# Screening magnesium-doped crystals that contain oxygen for a target change in volume per atom

The task is to find, among 9 magnesium-doped crystals that contain oxygen, a crystal whose change in volume per atom is 0.7 % within 0.1 %. Each candidate is calculated in turn with PBEsol, using Quantum ESPRESSO. We begin with the distance to the site's neighbours of each candidate, known from previous calculations and set out below.

| candidate | crystal structure | defect | mean distance to neighbours (Å) |
|---|---|---|---|
| AlInCu2O4 | P-3m1 | Mg-doped, cell of 32 atoms | 1.9032 |
| SrTiO3 | cubic perovskite | Mg-doped, cell of 35 atoms | 2.7140 |
| YCuO2 | R-3m | Mg-doped, cell of 28 atoms | 1.9214 |
| Li4CrMoO8 | Amm2 | Mg-doped, cell of 28 atoms | 2.0145 |
| InFe3O6 | R3 | Mg-doped, cell of 40 atoms | 2.1149 |
| NaLiNb2O6 | R3 | Mg-doped, cell of 40 atoms | 2.1545 |
| Ga3InO6 | R3 | Mg-doped, cell of 40 atoms | 2.0934 |
| LaAlO3 | Cmcm | Mg-doped, cell of 30 atoms | 1.9399 |
| Li2TaNbO6 | R3 | Mg-doped, cell of 40 atoms | 2.1119 |

We are guided by earlier results for magnesium-doped crystals that contain oxygen: within this group, a larger distance to the site's neighbours mostly goes with a smaller change in volume per atom.

1. For the first candidate, Mg-doped Li4CrMoO8, we obtain a change in volume per atom of 1.3 %.
2. The result is above the target. The next candidate should have a larger distance to the site's neighbours, and Mg-doped NaLiNb2O6, at 2.1545 Å, gives -0.2 %.
3. Drawing a straight line through the two most recent results, we expect the target near a distance to the site's neighbours of 2.0705 Å. The closest remaining candidate is Mg-doped Ga3InO6, at 2.0934 Å, which yields 0.7 %.

With this result we have found the crystal sought, and the search ends.